Search for the thickness of a film with (11-20) faces that yields a target work function in TiTaCN (R3m)

The thickness of a film with (11-20) faces at which the work function of TiTaCN (R3m) reaches 3.624 eV, within 0.001 eV, is determined from PBE calculations performed with CP2K. Prior to these calculations, all structures were relaxed with PBEsol. The accessible settings were limited to 4.6, 6.1, 7.7 and 9.2 Å, and no intermediate values were considered.

A value of 3.853 eV results from the initial calculation at 6.1 Å.

Being too high, this value is followed by a second run at 9.2 Å, which is needed to determine the direction of change and gives 3.621 eV.

The results at 6.1 Å and 9.2 Å lie on either side of the target, so 7.7 Å is chosen next. It yields 3.624 eV.

The result falls within the tolerance, and the search was terminated at this point.

All runs described above are listed in the table below in the order in which they were performed.

\begin{tabular}{lr}
\hline
thickness (Å) & work function (eV) \\
\hline
6.1 & 3.853 \\
9.2 & 3.621 \\
7.7 & 3.624 \\
\hline
\end{tabular}